**Search among crystals that contain iodine for a prescribed Young's modulus**

Among 14 crystals that contain iodine, one with a Young's modulus of 9.93 GPa, within 1.00 GPa, is sought. The Young's modulus is calculated for one candidate at a time at the PBE level with GPAW. The following table lists the candidates together with their mean nearest-neighbour distance, taken from earlier calculations.

```
candidate      structure  mean nearest-neighbour distance (Å)
Rb2IBr            P4/mmm                               3.7365
LiCuHgI4            P222                               2.7044
CaCdAsI             Pmm2                               2.7798
CuAuHgI4            P222                               2.7079
Cs2HI             P4/mbm                               3.3161
CuI             wurtzite                               2.6443
Ag3SI                 R3                               2.6581
CuI          zinc blende                               2.6455
Cs4HI2F             Cmmm                               3.2362
InI            CsCl type                               3.6619
CsRbK2I2Br2        I-4m2                               3.4909
NaCuI2            P4/mmm                               3.0533
Cs2TeI6            Fm-3m                               3.2623
Cs2IF             P4/mbm                               3.1956
```

For crystals that contain iodine, it is known from earlier results that the Young's modulus is mostly lower where the mean nearest-neighbour distance is larger. This relation is applied when candidates are chosen. Calculation of the first candidate, Cs2IF, gives 12.55 GPa. As the result is too high, Cs2TeI6 is calculated next, its mean nearest-neighbour distance of 3.2623 Å being larger. It yields 9.38 GPa. This result is within the tolerance, so this crystal was identified as the one sought.